The task for CrSe2 (CdI2 type) is to find the biaxial strain in the (0001) plane that brings its mean nearest-neighbour distance to 2.483 Å, within 0.001 Å, using rev-vdW-DF2 calculations in VASP. Available settings for the runs: -1.5, -0.75, 0, +0.75 and +1.5 %, and no others.

Starting point -0.75 % yields 2.474 Å.

With the value too low and the fact that stretching a crystal usually moves its atoms apart, +0.75 % is the next setting to run. It yields 2.484 Å.

Close enough to 2.483 Å. Done after two runs.

Exactly 2.483 Å would correspond to about +0.600 %, interpolated between runs.